Here we search for the biaxial strain in the (001) plane that gives Cs2NaInCl6 (Fm-3m) a volume per atom of 29.089 Å³, to within 0.070 Å³. The calculations are done with optB88-vdW, using CP2K 2026.2. It helps to know from the start that runs are possible only at -1.6, -0.8, 0, +0.8 and +1.6 % and at no setting in between.

As a starting point we choose +0.8 %, and the calculation gives 29.807 Å³. The value so far is too high. We know that stretching a crystal usually gives it more volume, so the next setting should lie on the side this points to. We try -0.8 %, which gives 29.116 Å³. Because this is within the tolerance, the search is finished after two runs.